Target: a lattice parameter a of 3.7604 Å for La2Ti3Ag2O10 (I4/mmm), within 0.0020 Å, reached by adjusting the pressure. Method: LDA, in CP2K 2026.2. The possible settings for a run are limited to 0, 2.5, 5, 7.5 and 10 GPa, so the answer has to be found among these values.

The first run, at 10 GPa, gives 3.7488 Å.

Because pressure usually shortens the lattice parameters, a result that is too low tells us which side to search next. The protocol takes 7.5 GPa and obtains 3.7607 Å. The result lies close enough to the target of 3.7604 Å, and the search stops after two runs.